Calculations with r2SCAN, performed in VASP, are used to determine the share of Nb replaced by Ti at which the lattice parameter b of TaNb3O8 (Pmmm) equals 6.740 Å to within 0.020 Å. Within this study, a crystal can be evaluated at 0, 33.3, 66.7 and 100 % only.

The search begins at 0 %, where the result is 6.981 Å. The first run lay at the limit of the available settings, and its value is too high. Of the settings left, 33.3 % is taken next. The result is 6.867 Å. According to a linear estimate based on the last two runs, the target should be met at about 70 %. At 66.7 %, the nearest setting that can be used, the result is 6.740 Å. The result at 66.7 %, 6.740 Å, is sufficiently close to 6.740 Å. In total, three runs were needed.